At which biaxial strain in the (001) plane does the density of AlWO4 (C2/m) come to 7.609 g/cm³, within 0.010 g/cm³? This is determined with HSE06 in VASP. Calculations are available only at -1.2, 0, +1.2 and +2.4 %.

The first run, at 0 %, gives 7.706 g/cm³. Because stretching a crystal usually lowers its density, a value that is too high calls for +2.4 %. This gives 7.518 g/cm³. A straight line through the last two runs reaches the target at about +1.2 %. The nearest available setting, +1.2 %, gives 7.612 g/cm³. This lies within tolerance, so the search stops after three runs.